# Finding the pressure that gives HgSnPb2 (Cm) the wanted mean nearest-neighbour distance

The aim here is to find the pressure at which HgSnPb2 (Cm) has a mean nearest-neighbour distance of 3.14 Å, within 0.01 Å. The calculations use PBEsol in VASP. Keep in mind that results exist only at 0, 1.5, 3, 4.5 and 6 GPa.

At 0 GPa, the first result is 3.20 Å. The value so far is too high. Since pressure usually brings the atoms closer together, the next setting to try is 1.5 GPa, which gives 3.17 Å. The last two points, joined by a straight line, hit the target at about 3.0 GPa. At 3 GPa, the nearest setting on offer, the result is 3.14 Å. That result is within the tolerance, which ends the search.